This brief records a search for the biaxial strain in the (0001) plane that brings the in-plane stress of Co9Mo (P-6m2) to -3.02 GPa, to within 0.60 GPa, using SevenNet-0 as implemented in SevenNet. Results can be obtained at -1.6, -0.8, +0.8 and +1.6 %. Intermediate or additional settings are not available.

The run at +1.6 % returns 6.61 GPa.

At this stage the result is too high. It is known that more stretching needs more tensile stress. The search therefore moves to -0.8 %, where the value is -3.29 GPa.

With this result inside the tolerance, the search stops.

By interpolation, a value of precisely -3.02 GPa corresponds to roughly -0.735 %.